Selecting one of the crystals that contain gallium by its mean nearest-neighbour distance

Calculations with PBEsol in the unnamed plane-wave code were made one candidate at a time to find which of 11 crystals that contain gallium had a mean nearest-neighbour distance of 2.079 Å, with a tolerance of 0.020 Å. The table below lists the mean atomic mass of the candidates, which was known before the search began.

```
candidate	structure	mean atomic mass (u)
AlGaPN	P3m1	35.4
Sc2Ga2As3N	I4/mmm	58.5
GaIn4As2P3	Imm2	77.2
GaInAg2Se4	I-4	89.5
GaAlSb2	P4/mmm	85.1
Ga6In2As5N3	Pm	66.5
GaIn3O6	R3	51.0
Ga2CoCu	Heusler	65.5
AlGa5BiAs5	P3m1	79.9
Sc2AlGa3As6	P31m	64.6
AlGa2AsN2	C222_1	44.9
```

Previous results had indicated that, among crystals that contain gallium, a higher mean atomic mass usually meant a larger mean nearest-neighbour distance, and candidates were chosen with this in view.

Starting with GaIn3O6, the calculation gave 2.048 Å. Since the result was too low, the search moved to Sc2AlGa3As6, a crystal with a higher mean atomic mass of 64.6 u. Its value was 2.479 Å. The value lay above the target. The next candidate therefore had a lower mean atomic mass: Sc2Ga2As3N, with 58.5 u, which gave 2.341 Å. At this stage the search was ended, having found no crystal that met the requirement. The guiding rule, applied to the results so far, called for a mean atomic mass between 51.0 u and 58.5 u. The untried candidates were examined and none lay within those bounds. GaIn3O6 had given the nearest result, with 2.048 Å.